Runs with PBEsol in VASP are used to find the share of Br replaced by Se at which CsK3Br4 (Im-3m) reaches a maximum gap near the Fermi level of 2.68 eV. A deviation of up to 0.03 eV is accepted. The crystal structures were relaxed beforehand with PBE. Calculations can be done for 0, 6.25, 12.5 and 25 % and for no other setting.

We start at 6.25 %. The result is 2.78 eV. Too high so far. To find the direction, we try 0 %. The result is 3.69 eV.

The result moved away from the target. Reversing the direction, we run at 12.5 % and get 2.70 eV. This result meets the target. The search stops after three runs.